We want the volume per atom of CoPtSiGe (Pm) at 14.131 Å³, within 0.020 Å³. Calculations with PBE in VASP 6.6.1 tell us which biaxial strain in the (001) plane achieves this. We restrict the search to -1.5, -0.75, 0, +0.75 and +1.5 %, since these are the only settings at which a run is possible.

A first calculation at 0 % gives 14.347 Å³.

The last value is too high, and stretching a crystal usually gives it more volume. So we step to -1.5 %, where the calculation returns 14.132 Å³. The result matches 14.131 Å³ within the tolerance, which ends the search.